At which pressure does the lattice parameter a of Pt4SiGe (C2/m) reach 7.369 Å, within 0.005 Å? Calculations with PET-OMat-S in UPET 0.3.1 answer this. The settings open to calculation are 0, 1.5, 3 and 6 GPa, and no others.

A first run at 0 GPa yields 7.380 Å. So far the result is too high, and because pressure usually shortens the lattice parameters, the search moves to 3 GPa: 7.332 Å.

The results at 0 GPa and 3 GPa bracket the target. At 1.5 GPa, between them, the result is 7.355 Å. No setting meets the tolerance. The target of 7.369 Å lies between the results for the neighbouring settings 0 GPa and 1.5 GPa, but neither is close enough. The closer is 0 GPa, with 7.380 Å. A straight line between the two reaches the target at about 0.7 GPa.